Calculations with SevenNet-0 in SevenNet, carried out for one candidate at a time, are used to find which of 10 crystals of space group P2 that contain oxygen has a Debye temperature of 410.28 K within 4.00 K.

Already known for all candidates is the mean atomic mass, shown in the table below.

```
candidate  mean atomic mass (u)
Sc2TaNbO8                 40.98
ZrHfGe2O8                 45.25
AlCuW2O8                  48.85
Nb2GaInO8                 41.53
InCuW2O8                  56.17
LuScTa2O8                 59.15
YScTaNbO8                 44.64
TaNbIn2O8                 52.62
LuScNb2O8                 44.48
Zr3HfO8                   48.35
```

Earlier calculations on crystals of space group P2 that contain oxygen indicate that mean atomic mass and Debye temperature mostly move in opposite directions: a higher mean atomic mass usually accompanies a lower Debye temperature. The candidates are chosen accordingly.

The search begins with InCuW2O8, whose Debye temperature comes out as 305.40 K. Since the result is too low, YScTaNbO8 is chosen next for its lower mean atomic mass (44.64 u). Its calculation yields 411.75 K. The result matches the target of 410.28 K within the tolerance, so this is the crystal that was looked for.